Using GFN1-xTB in tblite 0.8.0, we searched for the strain along [100] under uniaxial stress at which the mean nearest-neighbour distance of AlGa2In3P6 (Cm) equalled 2.445 Å within 0.001 Å. Calculations were limited to the settings -1, 0, +1 and +2 %.

We began at 0 % and obtained 2.438 Å. Given a value that was too low, and given that stretching a crystal usually moves its atoms apart, the search moved to +2 %. The calculation returned 2.450 Å. Drawing a straight line through the last two results, we estimated the target at about +1.2 %. We ran at +1 %, the nearest available setting, and obtained 2.444 Å. This fell within the tolerance, so the search was complete after three runs.